Out of 12 crystals of space group R3m we seek one whose effective electron mass is 0.105 mₑ to within 0.010 mₑ, computing the effective electron mass for one candidate at a time with r2SCAN in the unnamed plane-wave code.

For each candidate, the table lists the minimum direct gap obtained in earlier calculations.

```
candidate    minimum direct gap (eV)
Al2InB2N5                       1.36
Zn2Cd3Te5                       1.20
Zn2Cd3Se2S3                     1.21
MgCd4Te3Se2                     0.77
MgGaInO4                        2.89
AlGa4P5                         2.18
Ga2In5P7                        0.98
Al4Sb3As                        0.84
AlIn4As2P3                      0.83
AlGa4As5                        1.13
MgZn4SeS4                       2.22
AlGa4N5                         2.51
```

Earlier results for crystals of space group R3m show that those with a larger minimum direct gap mostly have a larger effective electron mass. This guides the choice of the next candidate. The first run is for AlGa4As5 and gives 0.066 mₑ. Because the last result falls short of the target, Al2InB2N5 is taken next for its larger minimum direct gap of 1.36 eV. Its result is 0.497 mₑ. Assuming a linear relation through the last two results, the target corresponds to a minimum direct gap of about 1.15 eV. The remaining candidate closest to this is Zn2Cd3Te5, with a minimum direct gap of 1.20 eV, and it yields 0.098 mₑ. Zn2Cd3Te5 meets the target of 0.105 mₑ with 0.098 mₑ, after three runs.